To identify which of 11 crystals that contain antimony had a density of states near the Fermi level of 0.40 states/eV per atom within 0.01 states/eV per atom, the candidates were calculated individually with revTPSS in VASP. Structural relaxation had been carried out separately, with PBEsol, prior to these calculations.

The mean atomic mass of each candidate was already known and is listed in the following table.

| candidate | mean atomic mass (u) |
|---|---|
| Al3Sb2AsP4 (R3m) | 52 |
| InSbAsP (Pmm2) | 86 |
| Ag3Pd3Sb2 (I-4m2) | 111 |
| BaWSb2 (I4/mmm) | 141 |
| InGeSbS4 (I-4m2) | 62 |
| Al2InSbP2 (P3m1) | 59 |
| SiPbSb2 (R3m) | 120 |
| CaZn2SbN (Pmmm) | 61 |
| GeSb2Te2Se2 (R-3m) | 104 |
| AlInSbP (Pmm2) | 74 |
| La2ZnNiSb4 (P-4m2) | 111 |

Among crystals that contain antimony, a higher mean atomic mass had been found mostly to go with a higher density of states near the Fermi level in earlier results. The search made use of this trend. The search began with BaWSb2, which gave a density of states near the Fermi level of 0.46 states/eV per atom. To lower the result, a candidate with a lower mean atomic mass was selected, namely SiPbSb2 (120 u). It gave 0.40 states/eV per atom. This crystal satisfied the requirement of 0.40 states/eV per atom, and the search closed after two runs.